Target: density of TaMoSe2S2 (P3m1) equal to 7.531 g/cm³, tolerance 0.030 g/cm³. Variable: biaxial strain in the (0001) plane. Method: PBE+D3(BJ). Program: GPAW. Runs are available only at the following settings: -4.5, -3, -1.5 and 0 %.

First run: setting 0 %, result 7.166 g/cm³. Because stretching a crystal usually lowers its density, and the value obtained so far is too low, the search moves to -3 %. This run gives 7.543 g/cm³. The tolerance is met. No further runs are made. Interpolating between the calculated points, 7.531 g/cm³ corresponds to a setting of about -2.90 %.